Solution sheet: electron affinity of films that contain silicon

The candidates are 9 films that contain silicon. The goal is an electron affinity of 2.33 eV, within 0.10 eV. We calculate the electron affinity of one candidate after another, with PBEsol+D3(BJ) in GPAW. The geometries used here were relaxed with another method, PBEsol.

We already have the band gap of each candidate from earlier calculations. They are listed below.

| candidate | crystal structure | film | band gap (eV) |
|---|---|---|---|
| MgSiAs2(110) | I-42d | 4.2 Å | 1.12 |
| SiC(10-10) | P6_3mc | 10.7 Å, H-capped | 2.53 |
| SiGeO4(100) | C2/m | 13.1 Å | 0.16 |
| ZnSiO3(100) | C2/m | 5.9 Å | 2.56 |
| ZnSiN2(11-20) | P3m1 | 9.1 Å | 1.08 |
| Si3SnC4(11-20) | P3m1 | 8.0 Å | 0.29 |
| Si2GeC(010) | Cm | 6.8 Å | 0.31 |
| SiO2(110) | C222_1 | 4.3 Å | 5.86 |
| SnSiO4(100) | P-42_1m | 6.7 Å | 1.94 |

The rule for films that contain silicon is simple. A larger band gap mostly comes with a smaller electron affinity. So band gap guides the search.

We begin with Si3SnC4(11-20) and get 4.73 eV. That is too high. So a crystal with a larger band gap is next: ZnSiO3(100), with 2.56 eV. It gives 4.31 eV. Above the target. The next candidate, SiO2(110), has a larger band gap of 5.86 eV. It gives 2.28 eV. This crystal matches the target. The search ends.